The task is to find the strain along [11-20] under uniaxial stress at which Mg2GeO4 (P-3m1) has a transverse strain of 0.17 %, to within 0.04 %. Each run uses PET-MAD-S 1.6+D3(BJ) in UPET. Runs can only be done at -1.6, -0.8, +0.8 and +1.6 %. Nothing in between is available.

We start at −1.6 % and obtain 0.39 %. We know that a crystal that is stretched in one direction usually shrinks across it. With the value so far too high, the next setting to try is +0.8 %. It gives −0.19 %. A straight line through the two latest runs crosses the target at about −0.69 %. The run at −0.8 %, nearest to this, gives 0.19 %. That is close enough to the target of 0.17 %, so the search stops here after three runs.